Calculations with PET-OMAD-S in UPET were used to find the biaxial strain in the (0001) plane at which Si7SnC8 (P3m1) attains an in-plane stress of -9.0 GPa, within 0.8 GPa. No settings other than -1.6, -0.8, +0.8 and +1.6 % can be used in the calculations.

At +1.6 %, the first calculation yielded 7.8 GPa. The result up to this point was too high. This, together with the fact that more stretching needs more tensile stress, led to +0.8 % being calculated next, and 4.0 GPa was obtained. A linear estimate from the last two runs places the target near -1.94 %. The run was made at -1.6 %, the closest setting available, and gave -8.8 GPa. This result is within the tolerance, so the search was concluded.